Exercise: find the pressure for which the product of resistivity and mean free path of ScB2 (P6/mmm) equals 9.903 ×10⁻¹⁶ Ω m² to within 0.020 ×10⁻¹⁶ Ω m². We use PBE, as implemented in GPAW 26.7.0. Only the settings 0, 3, 6 and 12 GPa are available for the calculations.

The first run is at 0 GPa. It gives 9.979 ×10⁻¹⁶ Ω m². The first setting lies at the end of the range. Its value is too high. So the search continues on the one side that is left, with 3 GPa. This gives 9.899 ×10⁻¹⁶ Ω m². The tolerance is met. The search took two runs.